This entry determines the biaxial strain in the (001) plane at which the net spin moment per atom of CoNiPt2 (Pmmm) reaches 0.79 μB, within 0.01 μB, using PBEsol calculations in GPAW. Calculations are available only at the following settings: -4.5, -3, -1.5 and 0 %.

The search begins at 0 %, with a result of 0.81 μB. Too high a value at the very first setting, which lies at one end of the range, leaves settings on one side only. Of these, -3 % is tried next and gives 0.77 μB. The last two runs, joined by a straight line, point to roughly -1.5 %. -1.5 % is the closest setting available and yields 0.79 μB. Here the result is close enough to 0.79 μB to fall within the tolerance, which ends the search.